# Biaxial strain in the (0001) plane as a handle on the density of ZrMoTe4 (P-6m2)

We look for the biaxial strain in the (0001) plane that gives ZrMoTe4 (P-6m2) a density of 6.81 g/cm³, within 0.02 g/cm³, using rev-vdW-DF2 calculations in Quantum ESPRESSO. The settings that can be run are 0, +1.5, +3 and +4.5 %, and nothing in between.

The first run, at +4.5 %, gives 6.52 g/cm³.

So far the result is too low, and it is known that stretching a crystal usually lowers its density. The search therefore continues with +3 % and obtains 6.66 g/cm³.

The last two runs, joined by a straight line, point to about +1.4 %. At +1.5 %, the nearest setting available, the result is 6.81 g/cm³.

That is close enough to 6.81 g/cm³ to lie within the tolerance, so the search stops after three runs.